**Which share of V replaced by Cr gives V (bcc) the wanted density of states near the Fermi level**

At which share of V replaced by Cr does the density of states near the Fermi level of V (bcc) reach 1.29 states/eV per atom, within 0.05 states/eV per atom? We answer this with AM05 calculations in VASP. For this question, the workflow performs runs at 0, 25, 50 and 75 % and at no intermediate setting.

The search begins at 75 %, with a result of 0.60 states/eV per atom. Because the first run already sits at an extreme setting and its value is too low, the search can only move in one direction. The next run takes 25 % and yields 1.26 states/eV per atom. This value falls within the tolerance, and the search concludes.